Here it is shown how one of 9 point defects in crystals that contain copper can be found with a maximum gap near the Fermi level within 0.1 eV of 0.8 eV. Each calculation is made with LDA in CP2K and covers a single candidate.

The change in volume per atom of each candidate is known from earlier calculations and is listed in the following table.

| candidate | crystal structure | defect | change in volume (%) |
|---|---|---|---|
| AlCuSe2 | I-42d | Si-doped, cell of 32 atoms | 0.554 |
| ZnCu2GeS4 | Pmn2_1 | In-doped, cell of 32 atoms | 1.785 |
| Mg2InCuS4 | I-42m | Ag-doped, cell of 32 atoms | 1.722 |
| YCuSO | Pmm2 | F-doped, +1.6% biaxial strain in the (001) plane, cell of 32 atoms | −0.795 |
| Cu2HgSiSe4 | I-4 | B-doped, cell of 32 atoms | −2.480 |
| Cu3TeS3Cl | R3m | Se-doped, cell of 32 atoms | 0.206 |
| Cu2HgGeS4 | Pmn2_1 | Ga-doped, cell of 32 atoms | 0.113 |
| CuInS2 | P-4m2 | 25% Zn | −3.508 |
| Zn2GaCuS4 | I-42m | 12.5% Br | 5.159 |

The choice of candidates can be guided by earlier results for point defects in crystals that contain copper. In those, the maximum gap near the Fermi level was mostly larger when the change in volume per atom was larger.

The search is started with In-doped ZnCu2GeS4. Its maximum gap near the Fermi level comes out as 0.6 eV. The result lies below the target. For this reason Zn2GaCuS4 with 12.5% Br is taken next, as its change in volume per atom is larger (5.159 %). A value of 0.8 eV is obtained. Since the result is close enough to the target, 0.8 eV, this crystal is taken as the answer.